## Lattice parameter b of CuAg4AuSn4 (Pm) as a function of pressure

Target: a lattice parameter b of 4.605 Å ± 0.003 Å for CuAg4AuSn4 (Pm), by adjusting the pressure. Calculations: PET-OMat-S, UPET. Runs are restricted to 0, 1, 2 and 4 GPa, and no other settings can be requested.

The first run, at 2 GPa, gives 4.637 Å.

So far the result is too high. It is known that pressure usually shortens the lattice parameters, so 4 GPa is the next setting to try. It gives 4.605 Å.

That is close enough to the target of 4.605 Å, and no further runs are needed.